Among 9 crystals of space group P1, we look for one with an effective hole mass of 0.709 mₑ ± 0.060 mₑ. Candidates are calculated one by one with LDA in CP2K 2026.2.

Table: band gap for each candidate, from earlier calculations.

| candidate | band gap (eV) |
|---|---|
| Ge2SnTe2Se | 0.3 |
| MgZn2CdO4 | 0.8 |
| ScAlGa2In2N6 | 1.9 |
| Al3GaTeSeS2 | 1.5 |
| Si5C7 | 0.9 |
| GaAg2BSe3S | 1.0 |
| ScAl6Ga3In2P12 | 1.5 |
| ScInSiGeO7 | 3.3 |
| Al3Ga5Te2Se2S4 | 1.3 |

Guide: among crystals of space group P1, earlier results link a larger band gap with a larger effective hole mass in most cases.

The search starts with Ge2SnTe2Se, which gives 0.085 mₑ.

Since the value is too low, the next candidate has a larger band gap: GaAg2BSe3S, with 1.0 eV. Result: 0.683 mₑ.

The search is over: this is the crystal sought. Total: two runs.